To find which of 11 crystals of four elements has a mean nearest-neighbour distance of 2.427 Å within 0.010 Å, I calculated the candidates one by one with PBE+D3(BJ) in GPAW 26.7.0.

Each candidate's mean atomic mass is known in advance, as shown in the table below.

\begin{tabular}{lrr}
\hline
candidate & structure & mean atomic mass (u) \\
\hline
HfReSe2S2 & P3m1 & 97.79 \\
TiReSeS3 & P3m1 & 68.20 \\
NbMoSe2S2 & P-6m2 & 68.49 \\
Mo2TeSeS2 & P3m1 & 77.10 \\
TiMoSeS3 & P3m1 & 53.16 \\
ZrHfAs2Br2 & P2/m & 96.56 \\
Bi4Te4SeS & C2/m & 145.74 \\
GaInBiAs & Pmm2 & 117.11 \\
HfWSeS3 & P3m1 & 89.58 \\
TaMoTe2Se2 & P3m1 & 115.01 \\
Sr2CuBr2O2 & I4/mmm & 61.51 \\
\hline
\end{tabular}

Earlier results for crystals of four elements show that those with a higher mean atomic mass mostly have a larger mean nearest-neighbour distance. I used this to guide the choice of the next candidate.

The mean nearest-neighbour distance of NbMoSe2S2, the first candidate, is 2.498 Å. Since the result exceeds the target, the next candidate has a lower mean atomic mass. I took TiMoSeS3 (53.16 u) and obtained 2.432 Å. The search therefore ends here, with this crystal as the one sought.